**Share of Ta replaced by Zr required for a given Young's modulus of TaC (rock salt)**

Target: a Young's modulus of 460 GPa for TaC (rock salt), within 7 GPa. Variable: share of Ta replaced by Zr. Method: PBEsol in GPAW 26.7.0. The settings at which a run can be performed are 25, 50, 75 and 100 %, and no intermediate values are available.

Starting point: 25 %, with a result of 550 GPa. The first run used the outermost setting and gave a value that is too high. Only settings on one side remain, so the next run uses 50 %. It gives 507 GPa. The last two runs define a straight line that meets the target at about 77 %. At 75 %, the nearest setting available, the result is 465 GPa. This meets the target of 460 GPa within the tolerance, and the search is complete after three runs.